# Finding the pressure at which HfNb4N5 (I4/mmm) reaches a target mean nearest-neighbour distance

Here the pressure is varied until the mean nearest-neighbour distance of HfNb4N5 (I4/mmm) comes to 2.1974 Å, allowing 0.0010 Å either way. Each run is a PBE calculation in VASP 6.6.1. Of all the settings one might want, only 0, 3, 6 and 12 GPa can actually be computed.

At 0 GPa the result is 2.2046 Å.

The value so far is too high. Since pressure usually brings the atoms closer together, the next setting to try is 6 GPa, which gives 2.1897 Å.

A straight line through the last two runs reaches the target at about 2.9 GPa. The nearest available setting is 3 GPa, which gives 2.1969 Å.

That counts as a match for the target, and the search is finished after three runs.

Below is a summary of the runs discussed so far, listed in the order they were done.

| pressure (GPa) | mean nearest-neighbour distance (Å) |
|---|---|
| 0 | 2.2046 |
| 6 | 2.1897 |
| 3 | 2.1969 |